To find the pressure at which RbIn6Ag4 (P-6m2) has a mean nearest-neighbour distance of 2.805 Å, within 0.006 Å, a series of PBEsol calculations was run in VASP. Runs can be performed at 0, 2, 4 and 8 GPa, and at no settings in between.

At 0 GPa, the first calculation gives a value of 2.936 Å.

At this point the result is too high. It is known that pressure usually brings the atoms closer together. This points the search toward 2 GPa, where the value is 2.896 Å.

A straight line through the last two runs reaches the target at about 6.5 GPa. The nearest available setting is 8 GPa, which gives 2.808 Å.

The value is close enough to the target, and the search ends after three runs.